## The lattice parameter a of Al2In3As4P (Cm) as a function of share of In replaced by Ga, with a search for a target value

I look for the share of In replaced by Ga at which the lattice parameter a of Al2In3As4P (Cm) comes to 13.936 Å, within 0.030 Å, using PBE in VASP 6.6.1. Runs were possible only at 0, 33.3, 66.7 and 100 %, so the answer is limited to these settings.

I start at 100 %, which gives 13.349 Å.

The first run uses the setting at one end of the range and gives a value that is too low. Only settings on one side remain, so 66.7 % comes next. It gives 13.565 Å.

Drawing a straight line through the last two results, I expect the target at about 10 %. At 0 %, the nearest setting, I get 13.953 Å.

This result is within the tolerance, which ends the search after three runs.